We want to find the biaxial strain in the (110) plane at which CoSi (P2_13) has an in-plane stress of 10.861 GPa, give or take 1.000 GPa. To get there, we run N12 in VASP. The runs are limited to -3, -1.5, +1.5 and +3 %, with nothing in between.

Our first run is at -3 %, and it comes out at -13.510 GPa. We know that more stretching needs more tensile stress. With the current value too low, the sensible next step is +1.5 %, and that gives 5.806 GPa. A linear estimate based on the last two runs says about +2.7 %. The nearest setting we have is +3 %, giving 10.855 GPa. This is close enough to 10.861 GPa, within the tolerance, so the search is done after three runs.